Question: at which strain along [0001] under uniaxial stress does the band gap of NaS (P6_3/mmc) come to 1.23 eV, within 0.01 eV? I answer it with PBE calculations in VASP. The available settings are -1, -0.5, 0, +0.5 and +1 %, and nothing in between.

I start at 0 %. It gives 1.25 eV. That is above the target. I cannot yet tell the direction, so I run +0.5 % as well. Result: 1.23 eV. That meets the target of 1.23 eV, and I end the search.